Which of 8 crystals of space group P4/mbm had a refractive index of 2.12, within 0.03? We calculated one candidate after another with PBEsol in VASP. Each candidate's band gap, taken from earlier calculations, is given in the table.

| candidate | band gap (eV) |
|---|---|
| RbAlF4 | 7.07 |
| KAlF4 | 7.07 |
| LiTaO3 | 2.35 |
| SrZrO3 | 3.23 |
| NaTaO3 | 2.26 |
| Cs2ClF | 4.77 |
| Cs2IF | 3.16 |
| SrHfO3 | 3.63 |

For crystals of space group P4/mbm, a larger band gap had mostly come with a lower refractive index in earlier results, so the search followed that trend. First, LiTaO3 was calculated and gave 2.34. The value exceeded the target, so we moved to a larger band gap and took SrHfO3 (3.63 eV), which gave 2.11. With this result the crystal was identified, and the search was complete.